Search over the strain along [001] under uniaxial stress for a desired mean nearest-neighbour distance of TiNiSi2 (P4/mmm)

Which strain along [001] under uniaxial stress gives TiNiSi2 (P4/mmm) a mean nearest-neighbour distance of 2.6171 Å, within 0.0010 Å? To find out, we ran PBE calculations in CP2K at several settings. The available settings for this search are 0, +0.8, +1.6 and +2.4 %, so the answer has to be taken from these alone.

Starting at 0 %, we obtain 2.6036 Å. With the value too low, the choice of the next setting follows from the fact that stretching a crystal usually moves its atoms apart. Accordingly, +1.6 % is tried next, and it yields 2.6166 Å. The result is close enough to the target of 2.6171 Å, and the search stops after two runs.